The question is what share of Cd replaced by Zn brings the Poisson's ratio of BaCd (CsCl type) to 0.230, give or take 0.002. It is settled by PBEsol calculations in Quantum ESPRESSO 7.5. Calculations are limited to 0, 33.3, 66.7 and 100 %.

Starting at 66.7 %, the value comes out at 0.234.
That is too high, and one run does not show which way to go. A second run at 0 % gives 0.248.
A straight line through the two latest points meets the target at roughly 86 %. Next is 100 %, the nearest available, giving 0.225.
Closest result: 66.7 %, at 0.234. It is still outside the tolerance. The target of 0.230 falls between the results for the neighbouring settings 66.7 % and 100 %, and a straight line between them reaches it at about 82 %. No setting fits.